Which biaxial strain in the (001) plane gives TaTlO4 (Cmc2_1) a mean nearest-neighbour distance of 2.0353 Å, to within 0.0010 Å? We find out by calculating with PBE in GPAW. The runs are limited to -1.6, -0.8, 0, +0.8 and +1.6 %, and nothing in between.

Our first try is at 0 %, and it comes out at 2.0428 Å.

Right now we are too high. Here the physics helps: stretching a crystal usually moves its atoms apart. That points us to −0.8 %, which gives 2.0360 Å.

That falls inside the tolerance around the target, and we are done after two runs.